### Screening of point defects in crystals that contain oxygen for a chosen value of the change in volume per atom

Among 9 point defects in crystals that contain oxygen, I look for a change in volume per atom of -0.528 % within 0.100 %. Each candidate is calculated in turn with PBEsol in the unnamed code.

I start from the distance to the site's neighbours values of the candidates, known from earlier calculations and collected in the following table.

```
candidate  crystal structure                                                            defect  mean distance to neighbours (Å)
RuO2                    Pa-3                                         S-doped, cell of 48 atoms                            2.125
SrSO3                 P2_1/m                                         V-doped, cell of 30 atoms                            1.705
BeO                 P4_2/mnm                                        Au-doped, cell of 64 atoms                            2.089
BaTa3O6                  R3m                                                          16.7% Hf                            2.186
Sr3Ti2O7              I4/mmm                                         S-doped, cell of 48 atoms                            2.321
NbAlO4                  C2/m                                                          16.7% Ga                            1.975
BaBiO3                  C2/m                                                            25% As                            1.884
TiO2                    Imma  V-doped, +3% biaxial strain in the (100) plane, cell of 30 atoms                            1.941
ZnO              zinc blende                                        Ru-doped, cell of 32 atoms                            2.095
```

Since earlier results for point defects in crystals that contain oxygen mostly pair a larger distance to the site's neighbours with a larger change in volume per atom, I use the distance to the site's neighbours to pick which candidate to try. Ru-doped ZnO is calculated first and gives 1.703 %. The value lies above the target, so I select V-doped TiO2, with a smaller distance to the site's neighbours of 1.941 Å. I find -0.477 %. The value agrees with -0.528 % within the tolerance, so this crystal is the answer to the search.